This search looks for the share of Sb replaced by Bi at which the density of Sb4Te3Se3 (C2/m) comes to 6.54 g/cm³, within 0.08 g/cm³, using PBE+D3(BJ) in VASP 6.6.1. We can run calculations only at 0, 25, 50, 75 and 100 %.

At 25 %, the first calculation yields 6.76 g/cm³. To find the direction after a result above the target, we run at 50 % and obtain 7.13 g/cm³. The last two runs, joined by a straight line, point to roughly 10 %. At 0 %, the nearest available setting, the result is 6.36 g/cm³. The search ends without a match. 0 % and 25 % are adjacent settings whose results enclose the target of 6.54 g/cm³, but neither lies within the tolerance. The best result comes from 0 %, which gives 6.36 g/cm³. Interpolating linearly, the target corresponds to about 11 %.